## A target minimum direct gap among crystals that contain germanium

The search covers 9 crystals that contain germanium and seeks a minimum direct gap of 0.485 eV, within 0.100 eV. The minimum direct gap of each candidate is calculated separately with PBE in VASP 6.6.1. The crystal structures used in these calculations had previously been relaxed with PBEsol. The table below lists each candidate together with its mean atomic mass, which is known beforehand.

| candidate | structure | mean atomic mass (u) |
|---|---|---|
| Ge3SnO8 | Cmmm | 38.72 |
| Si2GeSnO8 | C2 | 31.29 |
| SiGe | Ama2 | 50.36 |
| SiGe | Imm2 | 50.36 |
| GeCO4 | P2 | 24.77 |
| GeSnO4 | Cmmm | 42.56 |
| TiGeO4 | P-3m1 | 30.75 |
| GeSn2N4 | Pm | 52.30 |
| SiGeO4 | C2/m | 27.45 |

Within crystals that contain germanium, earlier results link a higher mean atomic mass to a smaller value of minimum direct gap in most cases. The candidates are chosen accordingly.

The first candidate is SiGeO4, with a minimum direct gap of 2.999 eV. The result lies above the target. The search therefore moves to SiGe (Ama2), whose mean atomic mass is higher at 50.36 u, and obtains 0.436 eV. This is the crystal that was looked for, and the search ends.